Screening crystals with the rock-salt structure for a crystal with a given shear modulus

This section identifies a crystal among 10 crystals with the rock-salt structure whose shear modulus equals 161.0 GPa within 2.0 GPa. Each candidate is calculated in turn with PET-OMat-S in UPET 0.3.1.

The table below gives the mean nearest-neighbour distance of every candidate from earlier calculations.

| candidate | mean nearest-neighbour distance (Å) |
|---|---|
| CrTe | 2.864 |
| LaO | 2.581 |
| TiC | 2.169 |
| SrTe | 3.363 |
| BeSe | 2.461 |
| SnSb | 3.090 |
| CaTe | 3.200 |
| CdSe | 2.874 |
| NbP | 2.546 |
| ZrSi | 2.700 |

The choice of candidates follows a trend seen in earlier results for crystals with the rock-salt structure. In these, a larger mean nearest-neighbour distance usually comes with a lower shear modulus.

BeSe comes first, with a calculated shear modulus of 48.7 GPa.

The value falls short of the target. We therefore choose TiC, whose mean nearest-neighbour distance is smaller at 2.169 Å, and obtain 161.0 GPa.

With this result inside the tolerance, the search identifies this crystal and concludes after two runs.